Screening crystals that contain nitrogen for a target electron–phonon coupling constant

Using r2SCAN in the unnamed code, we look for a crystal with an electron–phonon coupling constant of 0.390, within 0.020, among 13 crystals that contain nitrogen. The candidates are calculated one by one.

We start from the Drude plasma energy of each candidate, which earlier calculations provide. The values are collected below.

```
candidate  structure  Drude plasma energy (eV)
ZrTi2N          Cmmm                      3.51
Sc2HfN3        P-3m1                      5.34
Sc2TiN3        P-3m1                      4.40
TiN        rock salt                      7.86
Nb2VCN2         Amm2                      3.35
TaNb2CN2        Amm2                      3.73
TiN        NiAs type                      4.63
Hf3CN2         P-3m1                      7.51
Ti3CN2         P-3m1                      6.56
TiN         P6_3/mmc                      5.62
TiVN          P4/nmm                      4.83
Zr3CN2         P-3m1                      7.14
Sc2ZrN3        P-3m1                      4.91
```

To choose the next candidate, we use a trend seen in earlier results for crystals that contain nitrogen: those with a higher Drude plasma energy mostly have a larger electron–phonon coupling constant.

1. We start with TiN (P6_3/mmc). Its electron–phonon coupling constant is 0.725.
2. The result is above the target. We therefore pick a crystal with a lower Drude plasma energy, ZrTi2N (3.51 eV), and get 0.234.
3. Fitting a straight line through the last two results, the target lies near a Drude plasma energy of 4.18 eV. So we try Sc2TiN3, with a Drude plasma energy of 4.40 eV, and obtain 0.387.

That meets the target of 0.390 within the tolerance, so this is the crystal we wanted.